PET-OMat-S calculations in UPET are used to find at which biaxial strain in the (001) plane the volume per atom of In4As3P (P-43m) equals 29.48 Å³, within 0.03 Å³. Calculations can be carried out only at the following settings: 0, +0.8, +1.6 and +2.4 %.

The first run, at 0 %, gives 28.84 Å³. Because stretching a crystal usually gives it more volume, a value that is too low indicates which side to search next. The choice is +1.6 %, giving 29.28 Å³.

Drawing a straight line through the last two results points to about +2.33 %. At +2.4 %, the nearest setting available, the result is 29.49 Å³. This meets the target of 29.48 Å³ within the tolerance, and no further runs are needed after three runs.